Search for a target shear modulus among crystals that contain niobium

We sought the crystal among 11 crystals that contain niobium whose shear modulus is 90.3 GPa, within 5.0 GPa. The shear modulus was calculated for one candidate at a time with PET-OMat-S in UPET.

The table below lists the formation energy of each candidate, taken from earlier calculations.

```
candidate,structure,formation energy (eV/atom)
Ta3Nb3C2N4,Pmm2,-0.909
Ta2Nb2C3N,P3m1,-0.662
Nb3V3Mn2,R3m,-0.048
NbCoRhRu,Pmmm,-0.242
TaNb3C4,C2/m,-0.555
ZrNbW2Si4,Pm,-0.353
Ta2NbSi6,C222,-0.494
NbCoNiIr,Pmmm,-0.343
NbRu3Si2,P4/mmm,-0.514
TiNbRu2,P4/mmm,-0.463
ScNbNi2,Pm,-0.290
```

The search is guided by a trend seen in earlier results for crystals that contain niobium. In these, a higher formation energy is mostly accompanied by a lower shear modulus.

1. ScNbNi2 was calculated first and gave a shear modulus of 37.0 GPa.
2. With the result below the target, we turned to TaNb3C4, whose formation energy of -0.555 eV/atom is lower. It yielded 161.6 GPa.
3. A linear estimate from the last two results places the target near a formation energy of -0.403 eV/atom. The closest remaining candidate is ZrNbW2Si4 (-0.353 eV/atom), which gave 91.5 GPa.

It is therefore the crystal that was looked for. The search required three runs.